### Adjusting pressure to reach a given lattice parameter b in Al3Cu2Ru5 (P2/m)

The pressure that brings the lattice parameter b of Al3Cu2Ru5 (P2/m) to 2.9193 Å ± 0.0040 Å is sought, using PBEsol in VASP. Permitted settings for the runs are 0, 5, 10, 15 and 20 GPa. Intermediate values are not available.

Run 1 is at 0 GPa: 2.9574 Å.

Pressure usually shortens the lattice parameters. As the value is too high, 5 GPa is the next setting to try. It gives 2.9364 Å.

A straight line through the last two runs reaches the target near 9.1 GPa. The nearest available setting, 10 GPa, gives 2.9178 Å.

The result lies within the tolerance, and no further runs are needed.